Exercise: which of 15 crystals with the fluorite structure has a lattice parameter a of 5.518 Å, within 0.090 Å? The lattice parameter a is calculated one candidate at a time with LDA in SIESTA 5.4.2. The mean atomic mass is already known for each candidate:

```
candidate  mean atomic mass (u)
SrI2                      113.8
IrSi2                      82.8
TiAl2                      33.9
AuSb2                     146.8
CaH2                       14.0
HfH2                       60.2
IrSn2                     143.2
NiAs2                      69.5
WO2                        71.9
CoCu2                      62.0
NiO2                       30.2
CuCl2                      44.8
VO2                        27.6
TiO2                       26.6
HgF2                       79.5
```

For crystals with the fluorite structure, earlier results indicate that the lattice parameter a is mostly larger where the mean atomic mass is higher. The choice of candidates follows this trend. The first candidate is TiO2. Its lattice parameter a comes out as 4.744 Å. The result is below target, so a higher mean atomic mass is called for. HfH2 has 60.2 u and comes out at 4.641 Å. The result for HfH2 moved away from the target, against the rule of thumb. The mean atomic mass is therefore not the only factor. The search continues. Since the value is below the target, we try IrSi2, with a higher mean atomic mass of 82.8 u. This gives 5.652 Å. Linear estimate from the last two points: a mean atomic mass of about 79.8 u. The closest remaining candidate is HgF2, at 79.5 u, which gives 5.465 Å. The condition is satisfied, and the search is complete after four runs.